## Finding the biaxial strain in the (0001) plane that gives Ga3InSe4 (P3m1) a chosen minimum direct gap

Our target is a minimum direct gap of 0.3 eV for Ga3InSe4 (P3m1), with a tolerance of 0.1 eV. The setting we vary is the biaxial strain in the (0001) plane, and each run uses PBE+D3(BJ) in GPAW. Calculations are available only at the following settings: -2, -1, 0 and +1 %.

The search begins with a run at −1 %, which gives 0.8 eV. This is above the target, and one run does not show which way to go, so a second run is made at 0 %. It gives 0.6 eV. A linear estimate based on the last two runs points to about +1.5 %. At +1 %, the closest setting available, we obtain 0.3 eV. With that, the target is reached within the tolerance and the workflow stops.